To find a density of 8.604 g/cm³, within 0.500 g/cm³, among 10 crystals of space group P4/mmm, we calculate the density of single candidates in turn, with LDA in Quantum ESPRESSO. The table below lists the mean atomic mass of each candidate, which is already known.

```json
[
  {"candidate": "In2Pd8Se", "mean atomic mass (u)": 105},
  {"candidate": "Cs2YAgF6", "mean atomic mass (u)": 58},
  {"candidate": "In2Pt8Se", "mean atomic mass (u)": 170},
  {"candidate": "KLiPb2Cl6", "mean atomic mass (u)": 67},
  {"candidate": "In2Ni8Se", "mean atomic mass (u)": 71},
  {"candidate": "In2AgAuPt4", "mean atomic mass (u)": 164},
  {"candidate": "CoAu6Si", "mean atomic mass (u)": 159},
  {"candidate": "NbMo3", "mean atomic mass (u)": 95},
  {"candidate": "Sc2AgRh", "mean atomic mass (u)": 75},
  {"candidate": "TiTaC2", "mean atomic mass (u)": 63}
]
```

We let earlier results for crystals of space group P4/mmm guide the choice. In those, a higher mean atomic mass mostly came with a higher density. First we calculate Cs2YAgF6 and find 5.216 g/cm³. We fall short of the target, so the next candidate is NbMo3, with a higher mean atomic mass of 95 u. Its result is 10.208 g/cm³. A straight line through the last two results puts the target at a mean atomic mass of about 83 u. Among the crystals left, Sc2AgRh comes nearest, with 75 u, and it gives 7.328 g/cm³. With three runs completed, the search has found nothing, and it is worth seeing why it stops. The rule guiding the search, applied to the results so far, calls for a mean atomic mass between 75 u and 95 u when aiming at 8.604 g/cm³. No untried candidate falls between those values. The closest we came was 7.328 g/cm³, for Sc2AgRh.